For 10 crystals of space group P-6m2 that contain carbon, the question is which one has a density of 11.3 g/cm³ within 0.2 g/cm³. Runs use r2SCAN with VASP, one crystal at a time.

Candidates listed with their known mean atomic mass:

```
candidate  mean atomic mass (u)
TiRuWC                    86.20
MgTiInC                   49.75
Ti4ZnSiC2                 38.62
MgGa2C2                   37.55
MgTaInC                   83.02
Ba2Li2CS                  55.44
MgZrInC                   60.59
CrMoCN                    43.49
ZnBC                      29.40
MgHfInC                   82.41
```

Within crystals of space group P-6m2 that contain carbon, earlier data link a higher mean atomic mass with a higher density in most cases. This guides the choice, and the rule is not applied beyond crystals of space group P-6m2 that contain carbon.

CrMoCN comes first and gives 7.9 g/cm³. Too low: the search moves to a higher mean atomic mass, choosing MgHfInC (82.41 u). The result is 7.6 g/cm³. The result for MgHfInC moved away from the target, against the rule of thumb, so the mean atomic mass is not all that counts. The search continues. The next candidate, TiRuWC, has a higher mean atomic mass of 86.20 u and gives 11.3 g/cm³. With this result the crystal meets the target of 11.3 g/cm³, after three runs in all.